### Pressure needed for a given volume per atom in ZrHf2O6 (Immm)

Runs with r2SCAN in VASP 6.6.1 are used to find the pressure at which ZrHf2O6 (Immm) reaches a volume per atom of 10.49 Å³. A deviation of up to 0.02 Å³ is accepted. Calculations can be done for 0, 3, 6 and 9 GPa and for no other setting.

The search begins with a run at 0 GPa, which gives 10.75 Å³. The value so far is too high. We know that pressure lowers the volume per atom. This points to 6 GPa as the next setting. It gives 10.53 Å³. That step helped, but not enough. We go on to 9 GPa. There the value is 10.42 Å³. Neither 6 GPa nor 9 GPa gives a result within the tolerance. Their results lie on either side of 10.49 Å³. Of the two, 6 GPa comes closer, with 10.53 Å³. A straight line through both results meets the target at about 7.1 GPa.

The table gives each run in the sequence in which it was done.

```
pressure (GPa),volume per atom (Å³)
0,10.75
6,10.53
9,10.42
```